Using ABINIT with LDA, we change the biaxial strain in the (100) plane for SiO2 (Pccn) until its minimum direct gap lies within 0.010 eV of 5.465 eV. Geometries come from an earlier relaxation with r2SCAN. No setting other than 0, +1, +2 and +3 % can be run.

The run at 0 % comes first and returns 5.523 eV.

The first run used an end setting of the range and its result was too high, so only settings on one side remain. The next is +2 %, which gives 5.378 eV.

A straight line through the last two results points to roughly +0.8 %. We take +1 %, the nearest setting available, and get 5.463 eV.

The result is close enough to 5.465 eV, and the search ends here.